The runs below search 8 crystals of space group R-3m that contain zinc for one whose elastic constant C13 is 12.65 GPa, allowing 2.00 GPa either way. Each run covers one candidate and uses PET-OMAD-S in UPET. Earlier calculations give the mean nearest-neighbour distance for every candidate, as shown in the following table.

| candidate | mean nearest-neighbour distance (Å) |
|---|---|
| Zn4C3 | 2.0180 |
| Zn6As3P | 2.4641 |
| Zn4GaCdOs2 | 2.6087 |
| Mg3ZnSe4 | 2.6902 |
| Zn4GaHgOs2 | 2.6044 |
| BaZn | 3.4607 |
| ZrZnH6 | 1.8975 |
| Zn7Te6Se | 2.7845 |

Among crystals of space group R-3m that contain zinc, earlier results suggest that the elastic constant C13 mostly falls as the mean nearest-neighbour distance rises. The search uses this to choose the next candidate.

Mg3ZnSe4 is calculated first, with a result of 40.24 GPa.

To bring the result down, the search picks a crystal with a larger mean nearest-neighbour distance: Zn7Te6Se (2.7845 Å). It gives 50.89 GPa.

The result for Zn7Te6Se moved away from the target, against the rule of thumb. So the mean nearest-neighbour distance is not all that counts, and the search continues. To bring the result down, the search picks a crystal with a larger mean nearest-neighbour distance: BaZn (3.4607 Å). It gives 11.27 GPa.

With this result the search is complete. It took three runs in total.